# Identification of a crystal with a given density of states near the Fermi level among crystals of space group C2/m

The aim is to identify, among 12 crystals of space group C2/m, a crystal with a density of states near the Fermi level within 0.02 states/eV per atom of 0.11 states/eV per atom. The density of states near the Fermi level is obtained with rev-vdW-DF2 in Quantum ESPRESSO for a single candidate at a time.

The candidates, together with their known mean atomic mass, are as follows:

```json
[
  {"candidate": "RuSe4", "mean atomic mass (u)": 83.4},
  {"candidate": "Nb2PdS6", "mean atomic mass (u)": 53.8},
  {"candidate": "PtSbSe3", "mean atomic mass (u)": 110.8},
  {"candidate": "Ba2Ge2Se3S3", "mean atomic mass (u)": 75.3},
  {"candidate": "TiSn2Te6", "mean atomic mass (u)": 116.8},
  {"candidate": "NbTe2", "mean atomic mass (u)": 116.0},
  {"candidate": "Zr2TiTe6", "mean atomic mass (u)": 110.7},
  {"candidate": "CoAuBi4", "mean atomic mass (u)": 182.0},
  {"candidate": "AgAuS2", "mean atomic mass (u)": 92.2},
  {"candidate": "CoAuSb4", "mean atomic mass (u)": 123.8},
  {"candidate": "Ge2Pb2Se3S3", "mean atomic mass (u)": 89.3},
  {"candidate": "B2SbN", "mean atomic mass (u)": 39.3}
]
```

For crystals of space group C2/m, previous results indicate that the density of states near the Fermi level is mostly higher where the mean atomic mass is higher. The choice of the next candidate is based on this trend. The first candidate is Ba2Ge2Se3S3, for which the density of states near the Fermi level comes out as 0.19 states/eV per atom. This is too high, so a crystal with a lower mean atomic mass is taken next: Nb2PdS6, whose mean atomic mass is 53.8 u. It gives 0.16 states/eV per atom. Being too high, this result points to a crystal with a lower mean atomic mass. The choice falls on B2SbN (39.3 u), which yields 0.10 states/eV per atom. Since this result is within the tolerance, the crystal in question is the one looked for.